Here is how I looked for the biaxial strain in the (001) plane that brings the density of TaWC2 (Pmm2) to 14.38 g/cm³, within 0.03 g/cm³. All runs used PBE in VASP. Runs are possible at -1, 0, +1 and +2 % and at no setting in between.

I started at 0 %, which gave 14.58 g/cm³. With the current value too high, and given that stretching a crystal usually lowers its density, the sensible next step was +2 %. It produced 14.20 g/cm³. From a linear estimate through the last two runs, the target should be at about +1.1 %. At +1 %, the nearest available setting, the result was 14.39 g/cm³. With that, the target of 14.38 g/cm³ is met within the tolerance, and the search is done.